### Finding the biaxial strain in the (010) plane that gives a target in-plane stress for Ti4Pb2O9F2 (C2/m)

For Ti4Pb2O9F2 (C2/m), I searched for the biaxial strain in the (010) plane that gives an in-plane stress of -2.2 GPa within 0.4 GPa, using r2SCAN in VASP 6.6.1. Only -2, -1, +1 and +2 % can be run, and nothing in between.

Starting at +2 % gives 3.6 GPa. The last value is too high, and more stretching needs more tensile stress. The next setting is therefore +1 %, with a result of 1.9 GPa.

From a linear estimate the target lies at about -1.4 %, so next is -1 %, the closest available. It gives -2.0 GPa. The target was -2.2 GPa, and this result is within the tolerance, which ends the search.